Finding the biaxial strain in the (001) plane that gives NbGa3 (I4/mmm) the wanted c-axis Drude plasma energy

This part concerns NbGa3 (I4/mmm). Using r2SCAN calculations in the unnamed plane-wave code, I search for the biaxial strain in the (001) plane at which its c-axis Drude plasma energy is 2.152 eV, give or take 0.006 eV. Runs are possible only at -1.5, -0.75, 0, +0.75 and +1.5 %, so the answer has to come from these settings.

I started at 0 %, which gives 2.267 eV. That is too high, but from one run I cannot yet say which way the setting should change. A second run at +1.5 % gives 2.150 eV. This meets the target: at +1.5 % the result is 2.150 eV, after two runs in total. Interpolated between my runs, a value of exactly 2.152 eV corresponds to roughly +1.474 %.